We want to know the strain along [0001] under uniaxial stress for which the transverse strain of Zn3Cd2Se2S3 (R3m) comes to 0.694 % within 0.100 %. Calculations with LDA, carried out in SIESTA 5.4.2, will tell us. Keep in mind that runs are available only at -3, -1.5, +1.5 and +3 %, so the answer has to be one of these values.

A first run at +3 % gives a value of -0.905 %. Since the value is too low and a crystal that is stretched in one direction usually shrinks across it, there is no need to test settings on the other side. The next run, at +1.5 %, produces -0.466 %.

A straight line through the last two runs reaches the target at about -2.5 %. The nearest available setting is -3 %, and it gives 0.976 %. The linear estimate based on the last two runs is about -2.1 %. Since -1.5 % is the nearest setting we have, we run there and find 0.482 %. Since -3 % and -1.5 % are neighbouring settings and neither of their results comes within the tolerance of the target, there is nothing left to try, even though the target of 0.694 % lies between them. We therefore record -1.5 %, with 0.482 %, as the closest setting, and note that linear interpolation puts the target at about -2.1 %.